I searched 8 crystals of space group P-3m1 for a density of states near the Fermi level of 0.12 states/eV per atom within 0.01 states/eV per atom. The density of states near the Fermi level of each candidate was computed individually with PW91 in Quantum ESPRESSO 7.5. Earlier calculations provide the following values of the mean nearest-neighbour distance for the candidates.

| candidate | mean nearest-neighbour distance (Å) |
|---|---|
| HfTi2CN2 | 2.178 |
| Zr2HfCN2 | 2.277 |
| HfNb2CN2 | 2.217 |
| ZrNb2N3 | 2.230 |
| SrAl2Ge2 | 2.700 |
| TiNb2N3 | 2.170 |
| SrAl2Si2 | 2.663 |
| HfNb2N3 | 2.227 |

The choice was guided by earlier results for crystals of space group P-3m1, in which a larger mean nearest-neighbour distance mostly came with a lower density of states near the Fermi level. I began with HfNb2CN2, which gave 0.39 states/eV per atom. With the result too high, a larger mean nearest-neighbour distance was called for, and SrAl2Si2 (2.663 Å) came next, giving 0.13 states/eV per atom. With this result inside the tolerance, this crystal is the one sought, found after two runs.